**Selecting crystals of three elements by maximum zone-centre phonon frequency without LO shift**

The search looks among 8 crystals of three elements for one with a maximum zone-centre phonon frequency without LO shift of 712.0 cm⁻¹ ± 10.0 cm⁻¹. Candidates are calculated one by one with SevenNet-l3i5 in SevenNet. The table below lists the mean nearest-neighbour distance of every candidate, taken from earlier calculations.

| candidate | structure | mean nearest-neighbour distance (Å) |
|---|---|---|
| In8AuSb | C222 | 2.92 |
| VRuSi | half-Heusler | 2.46 |
| Lu2BiN | P4/nmm | 2.45 |
| CrCoF4 | Cmmm | 2.02 |
| CoCu2Pt | R3m | 2.56 |
| AlCuO2 | R3m | 1.84 |
| ScTaS2 | P-3m1 | 2.56 |
| ScAlN2 | P4/mmm | 2.17 |

Within crystals of three elements, earlier results link a larger mean nearest-neighbour distance to a lower maximum zone-centre phonon frequency without LO shift in most cases. Candidates are chosen with this in mind.

We start with CrCoF4: 434.7 cm⁻¹. The result falls short of the target. Moving to a smaller mean nearest-neighbour distance, we take AlCuO2 (1.84 Å), which gives 718.8 cm⁻¹. This crystal fits the requirement within the tolerance, which completes the search after two runs.